NiCu (R-3m): pressure required for a target maximum zone-centre phonon frequency without LO shift

Calculations with MACE-MPA-0 in MACE 0.3.16 determine at which pressure the maximum zone-centre phonon frequency without LO shift of NiCu (R-3m) reaches 274.9 cm⁻¹ within 0.8 cm⁻¹. Runs exist for 0, 1.5, 3 and 4.5 GPa and for no other setting.

At 3 GPa, the first run yields 269.9 cm⁻¹. Too low, but with one run the direction is unknown. A second run at 4.5 GPa gives 275.1 cm⁻¹. This meets the target within tolerance, which ends the search. By interpolation, the value would be exactly 274.9 cm⁻¹ at about 4.44 GPa.